**Looking through crystals that contain rubidium for a given formation energy**

Among 12 crystals that contain rubidium, which one reaches a formation energy of −2.6916 eV/atom within 0.0900 eV/atom? The formation energy is calculated for a single candidate at a time, using SevenNet-0+D3(BJ) in SevenNet. Earlier calculations provide the volume per atom of every candidate. We collect them in the following table.

| candidate | structure | volume per atom (Å³) |
|---|---|---|
| CsRbBi2F8 | P2/m | 19.1 |
| Rb2Sn2O3 | R-3m | 23.0 |
| CsRbS | P4/nmm | 39.0 |
| Rb4Al3GaO8 | P-4m2 | 16.9 |
| CsRb3H4 | Pm-3m | 28.2 |
| Rb2Ti2Cu2PN3 | Fmm2 | 18.7 |
| Cs3Rb3Br2O2 | Fmmm | 35.7 |
| Cs3RbH4 | Pm-3m | 30.2 |
| Rb2PdF6 | Fm-3m | 17.6 |
| Rb2BaMgP2O8 | P-3m1 | 14.1 |
| Rb2GePbO4 | C2 | 21.1 |
| CsRbPtI6 | F-43m | 39.2 |

Within crystals that contain rubidium, earlier results show the volumes per atom and formation energies mostly rising together, with a larger volume per atom usually meaning a higher formation energy. This is what guides our choice.

For the first candidate, Rb4Al3GaO8, the calculation gives −2.4246 eV/atom. That is too high, so next comes a crystal with a smaller volume per atom: Rb2BaMgP2O8, whose volume per atom is 14.1 Å³. It gives −2.6373 eV/atom. So this is the crystal in question, and no further candidates need to be checked.